Task: find the shear strain between [010] and [001] at which the minimum direct gap of BaSrZr2O6 (Amm2) reaches 3.647 eV, within 0.008 eV. Calculations with PBEsol in VASP 6.6.1 answer this. The available settings are 0, +1.5, +3 and +4.5 %, and nothing in between can be run.

A first calculation at 0 % returns 3.484 eV. Already at an end of the range, the first run gave a value that is too low. That leaves settings on one side only. Next is +3 %, which gives 3.569 eV.

The last two results, joined by a straight line, point to about +5.8 %. At +4.5 %, the closest setting, the value is 3.642 eV. That meets the target: +4.5 %, with 3.642 eV, after three runs.